## A target electron affinity among films with (11-20) faces

Which of 13 films with (11-20) faces has an electron affinity of 4.745 eV, within 0.060 eV? We calculate the electron affinity for one candidate at a time with PBEsol+D3 in SIESTA 5.4.2. We used crystal structures relaxed earlier with PBE. The table below summarizes what earlier calculations give for the band gap of each candidate.

```
candidate	crystal structure	film	band gap (eV)
MgZnO2(11-20)	P3m1	6.6 Å	2.3
MgCd2SeS2(11-20)	P3m1	6.3 Å	2.2
MgZn4SeS4(11-20)	R3m	7.8 Å	2.8
Cd3Hg2SeS4(11-20)	R3m	4.2 Å	1.9
AlIn2P3(11-20)	P3m1	4.1 Å	2.0
MgCd4Se5(11-20)	R3m	6.5 Å	1.8
Zn3CdO4(11-20)	P3m1	8.4 Å	1.1
InN(11-20)	wurtzite	5.4 Å	0.4
AlIn2As2P(11-20)	P3m1	8.4 Å	1.3
AlGa4Sb5(11-20)	R3m	4.4 Å	1.1
InAlN2(11-20)	R3m	6.7 Å	1.0
MgZn3Se2S2(11-20)	P3m1	6.0 Å	2.7
AlGaO3(11-20)	R3c	7.4 Å	2.1
```

For films with (11-20) faces, a larger band gap has mostly gone along with a smaller electron affinity in earlier results. That trend guides which candidate to try.

We begin with InAlN2(11-20), whose electron affinity comes out as 4.262 eV. The last result is too low, which points to a crystal with a smaller band gap. For InN(11-20), with 0.4 eV, we get 4.756 eV. So this crystal is the one sought, found in two runs.